## Search for a target bulk modulus among crystals of space group P3m1 that contain carbon

The question is which of 10 crystals of space group P3m1 that contain carbon has a bulk modulus of 89.84 GPa, within 10.00 GPa. The bulk modulus is calculated with PBEsol in the unnamed code, one candidate at a time. Values of the formation energy from earlier calculations are available for all candidates and are given in the table.

```json
[
  {"candidate": "Si5GeC6", "formation energy (eV/atom)": -0.159},
  {"candidate": "V2WCN2", "formation energy (eV/atom)": -0.892},
  {"candidate": "VW3CN3", "formation energy (eV/atom)": -0.502},
  {"candidate": "Hf2NbCN2", "formation energy (eV/atom)": -1.445},
  {"candidate": "Ta2NbSiC4", "formation energy (eV/atom)": 0.041},
  {"candidate": "Ge2Sn3C", "formation energy (eV/atom)": 0.489},
  {"candidate": "HfTa2SiC4", "formation energy (eV/atom)": -0.007},
  {"candidate": "Ge7C", "formation energy (eV/atom)": 0.340},
  {"candidate": "TiV3Al2C2", "formation energy (eV/atom)": -0.627},
  {"candidate": "ZrHfCO", "formation energy (eV/atom)": -1.807}
]
```

Among crystals of space group P3m1 that contain carbon, a higher formation energy has in earlier results mostly gone with a lower bulk modulus, which served as a guide in choosing the next candidate.

1. Starting with VW3CN3, the calculation gives a bulk modulus of 384.73 GPa.
2. The value being too high, the search turns to Ge2Sn3C, which has a higher formation energy (0.489 eV/atom). Its calculated value is 64.09 GPa.
3. The straight line connecting the two most recent results reaches the target at a formation energy of about 0.409 eV/atom, so Ge7C, with 0.340 eV/atom, is calculated next. It gives 77.85 GPa.
4. According to a linear estimate, the target corresponds to a formation energy of about 0.210 eV/atom. The candidate closest to this among those left is Ta2NbSiC4 (0.041 eV/atom), with a result of 213.11 GPa.

The search ended without a match. Taken together, the results and the rule that guided the search place the sought crystal at a formation energy between 0.041 eV/atom and 0.340 eV/atom, yet none of the remaining candidates falls within that interval. The closest value obtained was that of Ge7C, at 77.85 GPa.